Which of 11 crystals of four elements has a formation energy of -1.410 eV/atom, to within 0.070 eV/atom? Calculations with PBEsol in VASP 6.6.1, one candidate at a time, answer this.

The mean atomic mass of all candidates is already available, as shown in the following table.

| candidate | structure | mean atomic mass (u) |
|---|---|---|
| Ga3In4Sb4As3 | Cm | 98.6 |
| Ca3Ag3As2P | P3 | 69.4 |
| TiTaNb2O8 | Pm | 45.2 |
| Ga2NiSe2S2 | C2 | 60.0 |
| Y2ScInN4 | C2/m | 49.2 |
| Zn3CdHg2S6 | Cm | 75.2 |
| In2Co3Ag3Bi2 | Pmm2 | 114.8 |
| SnPb2Te2Se | P-3m1 | 144.5 |
| Mn4Co4CS | P4/mmm | 50.0 |
| Ga2In2BiP3 | Cm | 83.9 |
| HfV2CN2 | I4/mmm | 53.4 |

The choice is guided by earlier results for crystals of four elements, in which candidates with a higher mean atomic mass mostly have a higher formation energy. We start with Ga3In4Sb4As3, which gives -0.134 eV/atom. Since the value is too high, a crystal with a lower mean atomic mass comes next. That is HfV2CN2, at 53.4 u, and it yields -1.028 eV/atom. Too high, then, so we look for a lower mean atomic mass and pick TiTaNb2O8 (45.2 u). The result is -2.797 eV/atom. The last two results, taken on a straight line, reach the target at a mean atomic mass of approximately 51.6 u. The candidate closest to this value is Mn4Co4CS (50.0 u), for which the result is 0.377 eV/atom. The result is too high. Choosing a lower mean atomic mass, we take Y2ScInN4, whose mean atomic mass is 49.2 u, and get -1.388 eV/atom. That makes this the crystal we were after, and the search is complete.